Finding the strain along [010] under uniaxial stress that gives Si3Ge2SnC2 (Pmm2) a target transverse strain

Here we search for the strain along [010] under uniaxial stress that brings the transverse strain of Si3Ge2SnC2 (Pmm2) to 0.26 % within 0.05 %, using PBEsol in VASP. Keep in mind that runs are possible only at -1.5, -0.75, +0.75 and +1.5 %.

We begin with +0.75 %, which gives -0.22 %. So far the result is too low. We know that a crystal that is stretched in one direction usually shrinks across it, and this tells us which side to move to. The next setting is -0.75 %, and it gives 0.24 %. Since this lies within the tolerance, we stop here.